The search concerns which of 13 crystals of space group R-3m that contain zinc has a shear modulus of 47.3 GPa to within 3.0 GPa. Candidates are evaluated one by one using MACE-MPA-0 in MACE 0.3.16. Earlier calculations provide the formation energy of every candidate, and these values are collected below.

| candidate | formation energy (eV/atom) |
|---|---|
| Mg2ZnPt3 | -0.666 |
| Zn12WMo | -0.001 |
| CaLi4ZnSn2 | -0.371 |
| Th2Zn17 | -0.225 |
| ZnPbTe2 | -0.289 |
| Mg4Zn3O7 | -2.235 |
| ZnSnSe2 | -0.407 |
| ZnPtO2 | -0.943 |
| Lu4MgZnPd2 | -0.553 |
| Zn2PdPtO4 | -0.897 |
| Li6ZnCd | -0.141 |
| Mg3Zn2O5 | -2.275 |
| Zn2AlGa3O8 | -2.138 |

Among crystals of space group R-3m that contain zinc, a lower shear modulus has mostly been found together with a higher formation energy in earlier work. The selection is guided accordingly. The first candidate, Mg4Zn3O7, yields a shear modulus of 79.8 GPa. As the result is too high, ZnPtO2 is calculated next, its formation energy of -0.943 eV/atom being higher. It yields 51.4 GPa. From a straight line through the two most recent results, a formation energy of about -0.756 eV/atom is expected to meet the target. Mg2ZnPt3 (-0.666 eV/atom) comes closest among those left and gives 49.2 GPa. The target of 47.3 GPa is thus met by this crystal, and no further candidates were examined.